The task is to find the pressure at which GeTe (R3m) has a volume per atom of 25.46 Å³, to within 0.20 Å³. The calculations use SevenNet-l3i5 in SevenNet 0.13.0. Only the settings 0, 1, 2 and 4 GPa are available for runs.

The search begins at 0 GPa, with a result of 28.43 Å³. So far the result is too high. We know that pressure lowers the volume per atom. This points to 2 GPa as the next setting, which gives 26.64 Å³. Fitting a straight line to the last two results puts the target near 3.3 GPa. The run at 4 GPa, the nearest setting, gives 25.41 Å³. This falls within the tolerance. The search is complete after three runs.